Here the biaxial strain in the (001) plane serves as the setting to be tuned. The goal is a maximum zone-centre phonon frequency without LO shift of 314.3 cm⁻¹ for SrFe2As2 (I4/mmm), within 0.8 cm⁻¹, as calculated with PET-MAD-S 1.6 in UPET. Each calculation must use one of the settings 0, +1, +2 and +3 %. Settings outside this list are not available.

The first run, at +2 %, gives 309.0 cm⁻¹. This value is too low. A single run does not show which way to go, so a second run is made at +3 %. It gives 302.8 cm⁻¹.

A linear estimate puts the target at roughly +1.1 %. The nearest setting, +1 %, gives 314.2 cm⁻¹. With 314.2 cm⁻¹ at +1 %, the target is reached. This took three runs.

The runs described above are summarised below in chronological order.

| strain (%) | max. phonon at Γ, no LO shift (cm⁻¹) |
|---|---|
| 2 | 309.0 |
| 3 | 302.8 |
| 1 | 314.2 |